Pressure needed for a chosen mean nearest-neighbour distance in AlIn6Sb4P3 (R3m)

Which pressure brings the mean nearest-neighbour distance of AlIn6Sb4P3 (R3m) to 2.613 Å? We accept results within 0.001 Å. Each run is done with VASP at the PBEsol level. Only the settings 0, 0.5, 1 and 1.5 GPa are available for runs.

At 0 GPa, the first calculation gives 2.628 Å. The search stands at a value that is too high. It is known that pressure usually brings the atoms closer together. Following that, the next setting is 1 GPa. It gives 2.613 Å. This matches 2.613 Å within the tolerance. No further runs are needed.